We look for a crystal among 11 crystals that contain thorium with a Debye temperature of 413.87 K, to within 10.00 K. Each candidate is calculated separately, using SevenNet-0 in SevenNet. We start from the mean nearest-neighbour distance of the candidates, taken from earlier calculations and collected in the table below.

```
candidate	mean nearest-neighbour distance (Å)
ThRb2F6 (P-62m)	2.47
ThMoB4 (Cmmm)	2.06
ThSbTe (P4/nmm)	3.24
ThAlRh (P-62m)	2.82
Th8Cd3Cu (P422)	3.11
ThNaCuS3 (Cmcm)	2.52
ThPt3 (Cu3Au type)	3.00
Th4SeS3O4 (I4mm)	2.62
ThSbS (P4/nmm)	2.82
ThCo2Ge2 (P4/nmm)	2.55
Th4Se3SO4 (I4mm)	2.64
```

For crystals that contain thorium, earlier results suggest that the Debye temperature is mostly lower when the mean nearest-neighbour distance is larger. The choice of candidates follows this trend.

For the first candidate, ThCo2Ge2, the calculation gives 218.39 K.

The result is below the target. We move to a crystal with a smaller mean nearest-neighbour distance, ThMoB4 at 2.06 Å, and obtain 431.92 K.

The target lies below this result, so the search continues with ThRb2F6, which has a larger mean nearest-neighbour distance of 2.47 Å. It yields 228.84 K.

The search ends here without a match. Judging from the results so far and the rule that guided the search, the crystal we want should have a mean nearest-neighbour distance between 2.06 Å and 2.47 Å, but none of the untried candidates falls in that range. The closest result was that of ThMoB4, at 431.92 K.